One of 12 crystals that contain lithium is wanted whose mean nearest-neighbour distance is 2.53 Å within 0.02 Å. The mean nearest-neighbour distance comes from MS2 runs in GPAW, one crystal per run.

The table gives the known mean atomic mass of every candidate.

```
candidate     structure  mean atomic mass (u)
LiGaSi     half-Heusler                  34.9
NaLiH2           P4/mmm                   8.0
LiGaC      half-Heusler                  29.6
LiMg2Ge           F-43m                  32.0
LiGa2Ru         Heusler                  61.9
LiMgSn     half-Heusler                  50.0
LiH           rock salt                   4.0
LiCl           wurtzite                  21.2
Na3LiBr4          P-43m                  49.4
LiGa2Pd         Heusler                  63.2
LiI            wurtzite                  66.9
LiBr           wurtzite                  43.4
```

Guide for the choice: in earlier results for crystals that contain lithium, the mean nearest-neighbour distance was mostly larger where the mean atomic mass was higher. First run: LiI, giving 2.76 Å. Too high, so next comes a crystal with a lower mean atomic mass: Na3LiBr4, at 49.4 u. It gives 2.66 Å. A straight line through the last two results puts the target at a mean atomic mass of about 26.6 u. Nearest among the rest is LiGaC (29.6 u), which gives 2.16 Å. A straight line through the last two results gives a target mean atomic mass of about 44.3 u. LiBr, at 43.4 u, is the closest one left and yields 2.53 Å. This crystal is the one sought, and the search ends here.